We want to find the share of Ge replaced by Si that brings the volume per atom of GeSnO4 (Immm) to 10.51 Å³, with a tolerance of 0.04 Å³, using PBE calculations in the unnamed plane-wave code. The setting cannot be varied freely here, because results can be obtained at 0, 25, 50, 75 and 100 % and at no other values.

Starting at 50 %, we find 10.70 Å³.
That lies too high, but with only one result we cannot yet tell which way to move. A second run at 100 % gives 10.33 Å³.
Drawing a straight line through the last two results, we expect the target near 76 %. We therefore run at 75 %, the closest setting available, and obtain 10.51 Å³.
This is within the tolerance of the target, so the search ends here.